Mean nearest-neighbour distance of Sb2Te2Se (R-3m) as a function of biaxial strain in the (0001) plane

At which biaxial strain in the (0001) plane does the mean nearest-neighbour distance of Sb2Te2Se (R-3m) reach 2.9906 Å, within 0.0020 Å? Calculations with r2SCAN+D3(BJ) in VASP 6.6.1 answer this. The available settings are limited to -1.6, -0.8, 0, +0.8 and +1.6 %.

Starting at +1.6 % gives a value of 2.9978 Å. It is known that stretching a crystal usually moves its atoms apart. The value so far being too high, 0 % was chosen next and gave 2.9820 Å. A linear estimate points to roughly +0.87 %, so the next run is at the nearest setting, +0.8 %. It gives 2.9899 Å. The target of 2.9906 Å is met within the tolerance, and the search is complete.